# Tuning the lattice parameter b of Zr3Ti5Si8 (Pmm2) by pressure

We searched for the pressure that brought the lattice parameter b of Zr3Ti5Si8 (Pmm2) to 7.5380 Å, to within 0.0020 Å, using PBE calculations in VASP 6.6.1. Only a fixed set of settings was available for the simulations: 0, 2, 4 and 6 GPa.

Starting at 6 GPa, the calculation returned 7.5310 Å. The value so far was too low. Since pressure usually shortens the lattice parameters, the next run used 2 GPa, which gave 7.5515 Å. A straight line through the last two runs reached the target at about 4.6 GPa. The nearest available setting was 4 GPa, which gave 7.5370 Å. This result fell within the tolerance, so no further runs were needed. In all, the search took three runs.